To find which of 12 films with (110) faces reaches an electron affinity of 3.416 eV within 0.100 eV, candidates are calculated in turn with PBEsol in SIESTA. Previous calculations supply the band gap of all candidates, as shown in the table below.

```
candidate       crystal structure                     film  band gap (eV)
Cs2NaScI6(110)              Fm-3m                   16.8 Å            2.1
ScPdSb(110)          half-Heusler                    4.4 Å            0.6
Cs2PtH6(110)                Fm-3m                    6.3 Å            4.2
CdPdO2(110)                  Pmna                    5.3 Å            0.6
ZnTe(110)             zinc blende                    6.4 Å            1.6
Na2ClF(110)                P4/mmm                   13.3 Å            5.2
LiZnN(110)                      –  10 Å, Li at the surface            0.7
GaBi(110)             zinc blende                    9.0 Å            0.2
SnC(110)              zinc blende          5.4 Å, H-capped            2.3
GaP(110)                        –   10 Å, P at the surface            0.9
Na2PtH6(110)                Fm-3m                   10.2 Å            3.5
MgTe2(110)                   Pa-3                    9.9 Å            0.9
```

Earlier results for films with (110) faces show that those with a larger band gap mostly have a smaller electron affinity. This trend guides the choice of the next candidate.

The first calculation, for Na2ClF(110), yields an electron affinity of 1.380 eV.

Since the last result is too low, SnC(110) is chosen next for its smaller band gap of 2.3 eV. The calculation gives 2.362 eV.

The value is below the target. The next candidate therefore has a smaller band gap: GaP(110), at 0.9 eV, gives 4.373 eV.

A straight line through the last two results puts the target at a band gap of about 1.6 eV. Of the crystals left, ZnTe(110) comes nearest (1.6 eV), and it gives 3.669 eV.

A straight line through the last two results puts the target at a band gap of about 1.9 eV. Of the candidates left, Cs2NaScI6(110) (2.1 eV) comes nearest, and it gave 3.410 eV.

This crystal is therefore the one that was looked for, and the search ends here.